What uniaxial strain along x brings the volume per atom of GaN (wurtzite) to a target value

To find the uniaxial strain along x at which the volume per atom of GaN (wurtzite) comes to 10.78 Å³ (within 0.02 Å³), I ran LDA calculations in the unnamed code. Runs were only possible at -3, -2.4, -1.8, -1.2, -0.6 and 0 %, so the answer is limited to those points.

Starting at -0.6 %, the result is 10.98 Å³.

Given that stretching a crystal usually gives it more volume and that the result is too high, -2.4 % is next. That run returned 10.79 Å³. Close enough: the result is within tolerance, and two runs were needed in total.